**Going through films that contain titanium for one with the wanted work function**

Task: among 8 films that contain titanium, find one with a work function of 3.16 eV to within 0.05 eV. Candidates are calculated one after another with LDA in CP2K.

Each candidate's mean nearest-neighbour distance is known from previous calculations and listed below.

| candidate | crystal structure | film | mean nearest-neighbour distance (Å) |
|---|---|---|---|
| TiNiSi(110) | half-Heusler | 5.9 Å | 2.2927 |
| Ti5Cu2Si3(010) | – | 9 Å, Cu at the surface | 2.4276 |
| Ti5Al2Si3(010) | – | 9 Å, Al at the surface | 2.4644 |
| TiCu2(001) | Cmcm | 6.5 Å | 2.5253 |
| ZrTiSi2Ge2(110) | F222 | 4.3 Å | 2.5235 |
| Ti2N(001) | rutile | 6.0 Å | 1.9517 |
| Ti5VN6(100) | C2/m | 6.3 Å | 2.0134 |
| Ti4CN3(010) | C2/m | 4.5 Å | 2.0368 |

Earlier results for films that contain titanium show that those with a larger mean nearest-neighbour distance mostly have a larger work function, which helps pick the next candidate.

Run 1 is TiNiSi(110), and the work function comes out as 4.28 eV. The last result is above the target, so the search moves to a smaller mean nearest-neighbour distance. Ti5VN6(100), with 2.0134 Å, gives 3.22 eV. Too high, so we chose Ti2N(001), with a smaller mean nearest-neighbour distance of 1.9517 Å. It gives 3.15 eV. That matches 3.16 eV within the tolerance, so this is our crystal.